Calculations with PBEsol in PySCF 2.15.1 are used to search 8 crystals that contain indium for one whose effective electron mass comes to 0.20 mₑ, allowing a deviation of 0.01 mₑ, with one candidate calculated at a time.

The table below gives the band gap of the candidates, taken from earlier calculations.

\begin{tabular}{lr}
\hline
candidate & band gap (eV) \\
\hline
AlInS3 (R32) & 1.434 \\
Al2In2SeS5 (C2) & 1.093 \\
Al2In2Se3S3 (C2) & 0.650 \\
Al2InSbAs2 (I-4m2) & 0.628 \\
ScInN2 (P3m1) & 1.447 \\
AlInAs2 (P-4m2) & 0.611 \\
InBN2 (P3m1) & 0.854 \\
AlIn3P4 (P-43m) & 1.186 \\
\hline
\end{tabular}

Previous results for crystals that contain indium suggest a common trend: where the band gap is larger, the effective electron mass is mostly larger as well, and the search draws on this.

The first candidate is AlInAs2, and its effective electron mass is calculated to be 0.05 mₑ. This falls short of the target, and the search therefore turns to a crystal with a larger band gap, namely ScInN2 (1.447 eV). Its result is 0.20 mₑ. ScInN2 meets the target with 0.20 mₑ, and the search ends after two runs.